Selection of crystals of space group Imm2 with a given minimum direct gap

Using r2SCAN+rVV10 in VASP, the minimum direct gap of 13 crystals of space group Imm2 is calculated one candidate at a time until one lies within 0.06 eV of 1.21 eV. The following table gives each candidate with its volume per atom, taken from earlier calculations.

```
candidate	volume per atom (Å³)
Mo2Te3S	24.092
Al2GaAs3	22.677
Ga2InSbP2	24.286
Si11Ge3	20.554
AlGa2P2N	16.561
WMo3Te8	25.795
AlIn2SbAs2	28.378
YScAlN3	11.563
LaLuAl2O6	10.384
SiGe3	21.829
WMo3Te6S2	24.101
YGaInN3	12.264
GeC3	8.730
```

Among crystals of space group Imm2, a larger volume per atom has mostly gone with a smaller minimum direct gap in earlier results, and the search uses this as a guide. A first calculation for Mo2Te3S gives 0.73 eV. Below the target, the search moves to a smaller volume per atom and takes SiGe3 (21.829 Å³). This gives 0.36 eV. Against the rule of thumb, the value for SiGe3 departs from the target. The volume per atom is therefore only a partial guide, and the search continues. Being below the target, this calls for a smaller volume per atom. Si11Ge3, at 20.554 Å³, gives 0.63 eV. Joining the last two results by a straight line gives about 17.815 Å³ as the volume per atom for the target. AlGa2P2N, with 16.561 Å³, is nearest among those left and gives 0.73 eV. This lies below the target. With its smaller volume per atom of 12.264 Å³, YGaInN3 is calculated next and gives 1.19 eV. This result lies within the tolerance, so this crystal is the one looked for.